### Cadmium-doped crystals that contain tellurium screened by change in volume per atom

Among 13 cadmium-doped crystals that contain tellurium, one is sought whose change in volume per atom lies within 0.10 % of -0.64 %. Each candidate is calculated in turn with rVV10 in the unnamed code. For each candidate, the distance to the site's neighbours is already available from previous calculations, as follows.

```
candidate    crystal structure                      defect  mean distance to neighbours (Å)
BiSb5Te6Se3                 Cm  Cd-doped, cell of 30 atoms                             3.02
Bi2Sb2Te5S                  Cm  Cd-doped, cell of 30 atoms                             3.12
Ge2Sb4Te7Se                 Cm  Cd-doped, cell of 28 atoms                             3.08
GeBi2Te4                  R-3m  Cd-doped, cell of 28 atoms                             3.15
GeSb2Te2Se2                R3m  Cd-doped, cell of 28 atoms                             2.91
MoTe2                 P6_3/mmc  Cd-doped, cell of 24 atoms                             3.00
In3Te4                    R-3m  Cd-doped, cell of 28 atoms                             3.07
Zn3In2Te6                 P3m1  Cd-doped, cell of 33 atoms                             2.86
GeSb4Te6S                P-3m1  Cd-doped, cell of 48 atoms                             3.10
SiTe2                CdI2 type  Cd-doped, cell of 27 atoms                             2.94
GeSb4Te7                 P-3m1  Cd-doped, cell of 48 atoms                             3.11
AlGe2SbTe5                P3m1  Cd-doped, cell of 36 atoms                             3.06
Al2GaTe3                  C2/m  Cd-doped, cell of 36 atoms                             2.85
```

Earlier results for cadmium-doped crystals that contain tellurium show that those with a larger distance to the site's neighbours mostly have a smaller change in volume per atom. This guides the choice of candidates.

The calculation of Cd-doped Bi2Sb2Te5S, as first candidate, yields -0.99 %. This is too low, so a crystal with a smaller distance to the site's neighbours is taken next: Cd-doped GeSb4Te6S, with 3.10 Å. It gives -0.82 %. Joining the two latest results by a straight line places the target near a distance to the site's neighbours of 3.08 Å. Cd-doped Ge2Sb4Te7Se, with 3.08 Å, is the nearest remaining candidate and yields -1.04 %. Cd-doped Ge2Sb4Te7Se does not follow the working rule: its result lies further from the target. The distance to the site's neighbours cannot be the whole story, so the search proceeds. Since the value lies below the target, Cd-doped AlGe2SbTe5 is chosen for its smaller distance to the site's neighbours of 3.06 Å. Its result is 0.56 %. A straight line through the last two results puts the target at a distance to the site's neighbours of about 3.08 Å. Of the remaining candidates, Cd-doped In3Te4 (3.07 Å) comes nearest, and it gives -0.69 %. The crystal sought has thus been found, and the search is complete.